# Locating the pressure at which NbWO5 (I4mm) reaches a target volume per atom

Using UPET 0.3.1 with PET-OMat-S, we locate the pressure at which NbWO5 (I4mm) reaches a volume per atom of 18.9 Å³ to within 0.1 Å³. The available settings are limited to 0, 2, 4, 6 and 8 GPa.

The search begins at 0 GPa, which gives 19.3 Å³. So far the result is too high. From physics, pressure lowers the volume per atom. This points to 2 GPa, and the run gives 18.9 Å³. This value is within the tolerance, which ends the search.